The aim was a longitudinal speed of sound of 5.7 km/s for MgTe (wurtzite), to within 0.2 km/s, by adjusting the share of Te replaced by S. The calculations used HSE06 in VASP. Runs are possible at 0, 25, 50, 75 and 100 % and at no other settings.

At 100 %, the calculation gives 6.5 km/s.

An extreme setting was used first, and the value it produced is too high. The remaining options are all on one side, so the next run is at 75 %, with the result 5.3 km/s. The target of 5.7 km/s falls between the results obtained at the neighbouring settings 75 % and 100 %. Neither is within the tolerance, so no setting is found. The closest result is the one for 75 %, namely 5.3 km/s. A linear estimate between the two points gives about 83 %.